At what biaxial strain in the (0001) plane does the mean nearest-neighbour distance of TiAl (WC type) come to 2.7894 Å, within 0.0040 Å? Calculations with LDA in SIESTA answer this. The available settings are limited to -3, -2, -1 and 0 %.

The first run, at −3 %, gives 2.7317 Å.

Our current value is too low, and stretching a crystal usually moves its atoms apart. The search therefore moves to −1 %, which gives 2.7880 Å.

This is close enough to the target, and no further runs are needed.